# Selection by mean nearest-neighbour distance within a set of crystals that contain zirconium

We sought to identify which of 13 crystals that contain zirconium has a mean nearest-neighbour distance of 2.14 Å, to within 0.03 Å, by calculating the mean nearest-neighbour distance of one candidate at a time with SevenNet-l3i5 in SevenNet.

The following table gives the known mean atomic mass of each candidate.

```json
[
  {"candidate": "Sc3ZrHf4Si4Ge4", "structure": "Cm", "mean atomic mass (u)": 83.9},
  {"candidate": "Zr3SiO8", "structure": "Pmmm", "mean atomic mass (u)": 35.8},
  {"candidate": "ZrTiO4", "structure": "Pc", "mean atomic mass (u)": 33.8},
  {"candidate": "ZrAl2PbO6", "structure": "R32", "mean atomic mass (u)": 44.8},
  {"candidate": "ZrAl2PbO6", "structure": "P-3m1", "mean atomic mass (u)": 44.8},
  {"candidate": "BaZr2GeO6", "structure": "Pmm2", "mean atomic mass (u)": 48.8},
  {"candidate": "ZrTiW2Si4", "structure": "Pmm2", "mean atomic mass (u)": 77.4},
  {"candidate": "ZrRuPb2O6", "structure": "I4mm", "mean atomic mass (u)": 70.3},
  {"candidate": "Zr6NiSn2", "structure": "P-62m", "mean atomic mass (u)": 93.7},
  {"candidate": "BaNaZrTaO6", "structure": "F-43m", "mean atomic mass (u)": 52.8},
  {"candidate": "ZrHfGe2O8", "structure": "I-4", "mean atomic mass (u)": 45.2},
  {"candidate": "ZrHfO4", "structure": "Pc", "mean atomic mass (u)": 55.6},
  {"candidate": "Zr4Ni3P8", "structure": "P-4m2", "mean atomic mass (u)": 52.6}
]
```

For crystals that contain zirconium, previous calculations indicate that those with a higher mean atomic mass mostly also have a larger mean nearest-neighbour distance, and the next candidate was chosen on this basis.

1. For the first candidate, Sc3ZrHf4Si4Ge4, the calculation gave 2.65 Å.
2. With the result above the target, the search moved to BaNaZrTaO6, whose mean atomic mass is lower at 52.8 u, and obtained 2.20 Å.
3. A linear estimate based on the two latest results puts the target near a mean atomic mass of 48.7 u. The nearest remaining candidate is BaZr2GeO6, with 48.8 u, which yielded 2.14 Å.

As the value lies within the tolerance, this is the crystal sought, found after three runs.